On the biaxial strain in the (001) plane required for a given volume per atom of Ba2TiSnO6 (P4/mmm)

At what biaxial strain in the (001) plane does the volume per atom of Ba2TiSnO6 (P4/mmm) reach 13.75 Å³, to within 0.02 Å³? This question is addressed here by calculations with r2SCAN in VASP 6.6.1. The set of settings at which calculations were possible is limited to 0, +0.8, +1.6 and +2.4 %.

Calculated at 0 %, the value is 13.46 Å³. At this stage the result is too low. It is known that stretching a crystal usually gives it more volume, and the search therefore moves to +0.8 %. This setting gives 13.60 Å³. The last two results, joined by a straight line, indicate a setting of about +1.66 %. The next run uses the closest available value, +1.6 %, and gives 13.75 Å³. The target is thus reached within the tolerance, and the search ends here.